## Finding a crystal with a wanted minimum direct gap among crystals that contain niobium

In this example, the question is which of 10 crystals that contain niobium has a minimum direct gap of 2.1 eV, within 0.1 eV. We calculate the minimum direct gap for one candidate at a time, using PBE+D3(BJ) in GPAW. Since the formation energy of each candidate was calculated earlier, we can list it right away:

| candidate | structure | formation energy (eV/atom) |
|---|---|---|
| NbCl5 | I4/m | -1.289 |
| NbAlBr2N2 | Pm | -0.912 |
| LaNbBr2N2 | Pmm2 | -1.362 |
| NbS2Cl2 | C2/m | -1.177 |
| KNbCl6 | F-43m | -1.594 |
| NbBiI8 | C2/m | -0.725 |
| NbSbCl8 | Cmmm | -1.055 |
| NbSbF8 | Cmmm | -2.654 |
| NbSeSBr2 | C2/m | -0.957 |
| NbSeSBr2 | P-1 | -0.965 |

For crystals that contain niobium, earlier results show a common pattern: when the formation energy is higher, the minimum direct gap is mostly smaller. Let's use that to pick candidates.

1. Starting with NbSeSBr2 (C2/m), the calculation yields 0.9 eV.
2. Because the result is too low, we choose KNbCl6, whose formation energy of -1.594 eV/atom is lower. Its result is 2.1 eV.

That value is close enough to the target of 2.1 eV, and this crystal is the one the search was after. It took two runs.